The task is to pick, from 9 crystals that contain tellurium, one with a Debye temperature of 166.41 K, allowing 4.00 K either way. The Debye temperature of each candidate is calculated with r2SCAN in the unnamed plane-wave code, one at a time. The following table gives, for each candidate, the volume per atom found in earlier calculations.

| candidate | volume per atom (Å³) |
|---|---|
| In2HgTe4 (I-42m) | 36.039 |
| HgTe (P3_221) | 32.789 |
| Pt4GeTe5 (R-3m) | 22.026 |
| Ca2Mg4Te3S3 (C2/m) | 24.396 |
| GePb4Te5 (R-3m) | 33.164 |
| HgZnTe2 (R3m) | 31.910 |
| In4Cu4TeSe3S4 (P1) | 23.500 |
| PdPt3Te5Se3 (R3) | 22.760 |
| BaZrTe3 (Pnma) | 34.343 |

Among crystals that contain tellurium, earlier results show that the Debye temperature is mostly lower when the volume per atom is larger. This guided which candidate we tried.

1. The calculation for Pt4GeTe5, the first candidate, gives 234.12 K.
2. We need to bring the value down, so the next crystal should have a larger volume per atom. We pick HgZnTe2 (31.910 Å³) and get 171.59 K.
3. Drawing a straight line through the last two results, we expect the target near a volume per atom of 32.729 Å³. The closest remaining candidate is HgTe (32.789 Å³), which yields 110.93 K.

After three runs, the search ends without a match. The results so far and the rule that guided the search indicate that the crystal we want should have a volume per atom between 31.910 Å³ and 32.789 Å³. None of the candidates left untried falls in that range, however. The closest result came from HgZnTe2, at 171.59 K.